Among 9 crystals that contain titanium, one with a minimum direct gap of 2.87 eV is sought. The tolerance is 0.10 eV. Candidates are calculated one after another with r2SCAN in GPAW 26.7.0. For each candidate, the formation energy is already known from previous calculations. The table collects these values.

```
candidate   structure  formation energy (eV/atom)
TiSiN2O            Cc                      -1.844
TiAl2PbO6      P4/mmm                      -2.380
TiZnTl2S4        C2/m                      -0.916
Ba2SrTi3O9       Pmm2                      -3.391
HfTiSn2S8        C2/m                      -1.038
TiSiO4            I-4                      -3.031
BaSr2Ti3O9      P-3m1                      -3.407
Ti2GeO6          C222                      -2.672
MgTiS3             P1                      -1.479
```

For crystals that contain titanium, earlier results link formation energy and minimum direct gap. A higher value of one mostly comes with a lower value of the other. The choice of candidates follows this.

The first candidate is Ti2GeO6. Its minimum direct gap comes out as 4.24 eV.

Too high a value calls for a higher formation energy. The next candidate is TiSiN2O, at -1.844 eV/atom. The result is 2.83 eV.

The tolerance is met. The search ends after two runs.